Among 14 crystals that contain sulfur, a crystal with a Young's modulus of 47.75 GPa ± 2.00 GPa is sought. Candidates are calculated one after another using SevenNet at the SevenNet-l3i5 level.

For each candidate, the formation energy has been obtained in earlier calculations. These values are listed here.

```
candidate   structure  formation energy (eV/atom)
Zn4Te3S          Pmm2                      -0.530
MgCd2Hg3S6       P3m1                      -0.511
Hf5S2N5          C2/m                      -1.611
Zn7Se5S2          R3m                      -0.738
TiSn3S8          R-3m                      -0.594
Cd3HgTeS3          Cm                      -0.454
CuInS2       P6_3/mmc                      -0.386
Sc4Se2SO3          C2                      -2.398
Zn4SiS6            Cc                      -0.705
CaLi2ZrS4          Pc                      -1.588
La2TeSO2         Aem2                      -2.552
MgGaInS4          R3m                      -0.758
ZrHfS4         P2_1/m                      -1.504
Sn5Te2S3         R-3m                      -0.348
```

In earlier results for crystals that contain sulfur, the formation energy and the Young's modulus mostly move in opposite directions: a higher formation energy goes with a lower Young's modulus. This trend is used in selecting the next candidate. The search begins with Zn4SiS6, giving 66.39 GPa. Since the value was above the target, Sn5Te2S3 was tried next, with a higher formation energy of -0.348 eV/atom. The result was 46.60 GPa. This crystal reproduces 47.75 GPa within the tolerance and is therefore the one that was looked for.